Using the unnamed code with PBE, we search for the biaxial strain in the plane normal to [001] at which the volume per atom of Be (hcp) comes to 7.92 Å³ within 0.03 Å³. Runs can be carried out at -1.74, -0.51, 0, +0.75 and +2.38 % but not in between or beyond these settings.

Our first run is at -1.74 % and gives 7.64 Å³. So far the value is too low. Since stretching a crystal usually gives it more volume, the next run moves to the side that this points to, with -0.51 %, and gives 7.83 Å³. From a linear estimate based on the last two runs, the target lies at about +0.07 %. Running at 0 %, the nearest available setting, yields 7.91 Å³. With the result inside the tolerance around the target of 7.92 Å³, the search is complete.